Calculations with MACE-MPA-0+D3(BJ) in MACE 0.3.16 determine at which pressure the density of KScSn2O6 (P4/mmm) reaches 5.48 g/cm³ within 0.02 g/cm³. Calculations are available only at 0, 4, 8 and 12 GPa.

The first run, at 8 GPa, gives 5.61 g/cm³. The current value is too high, and pressure raises the density. Accordingly, 0 GPa is tried next and yields 5.37 g/cm³. A straight line through the last two runs reaches the target at about 3.7 GPa. The nearest available setting, 4 GPa, gives 5.49 g/cm³. The target of 5.48 g/cm³ is thus met within tolerance, after three runs.